Here the aim is to find, among 14 crystals of space group Pmn2_1 that contain phosphorus, one with a density of 3.34 g/cm³, within 0.10 g/cm³. The calculations use r2SCAN in the unnamed plane-wave code and cover one candidate at a time.

The mean atomic mass is already known for all candidates. It is given in the table below.

```
candidate,mean atomic mass (u)
ZnSiP2,38.85
GaInP2,61.62
GaAlP2,39.66
Ag3PSe4,83.81
Li3PS4,22.50
In2AsP,83.88
In2PN,68.66
Li3PO4,14.47
Ga2AsP,61.34
Cu3PS4,43.73
Ga3In3Sb2As2P2,84.08
Ag3PS4,60.35
Al2AsP,39.96
IrGeP,98.61
```

Earlier work on crystals of space group Pmn2_1 that contain phosphorus gives a rule. A higher mean atomic mass mostly means a higher density. The search follows this rule. The search begins with Cu3PS4, which gives 4.24 g/cm³. Since this is too high, ZnSiP2 is chosen next. Its mean atomic mass, 38.85 u, is lower. It gives 3.38 g/cm³. This crystal is the one sought. The search took two runs.